At what pressure does the minimum direct gap of SrCaSi (Pnma) reach 0.335 eV, within 0.010 eV? Calculations with PBE in the unnamed code answer this question. Calculations can be run only at the settings 0, 2, 4 and 8 GPa.

Starting at 0 GPa, we obtain 0.441 eV. The opening run sat at one end of the range of settings. Its value is too high. This leaves only the settings on one side. The search continues with 2 GPa, which yields 0.385 eV.

A straight line through the last two runs reaches the target at about 3.8 GPa. The nearest available setting is 4 GPa, and it gives 0.338 eV. The tolerance is satisfied. The search therefore ends.